# Reaching a target mean nearest-neighbour distance in Si7Ge (R3m) through the biaxial strain in the (0001) plane

Runs with Tersoff in LAMMPS were used to locate the biaxial strain in the (0001) plane at which the mean nearest-neighbour distance of Si7Ge (R3m) equals 2.363 Å to within 0.002 Å. Runs are restricted to the following settings: -2, -1, 0, +1 and +2 %.

At 0 %, the first calculation gives 2.357 Å.

So far the value is too low. The next setting follows from the fact that stretching a crystal usually moves its atoms apart, which points to +2 %. Its result is 2.369 Å.

From the last two runs, a linear estimate lands at about +1.0 %. At +1 %, the closest setting available, the result is 2.363 Å.

That is within the tolerance, so the search stops here.